We seek the biaxial strain in the (0001) plane at which Al2CoCu2 (R3m) attains a volume per atom of 13.49 Å³ to within 0.03 Å³, determining it through PBE calculations in VASP. It should be kept in mind that the available settings are limited to -1, 0, +1 and +2 %.

A calculation at 0 % provides the starting value of 13.16 Å³. The result so far was too low, and since stretching a crystal usually gives it more volume, the next run used +2 %, which gave 13.51 Å³. As this result falls within the tolerance around the target of 13.49 Å³, the search stopped at this point.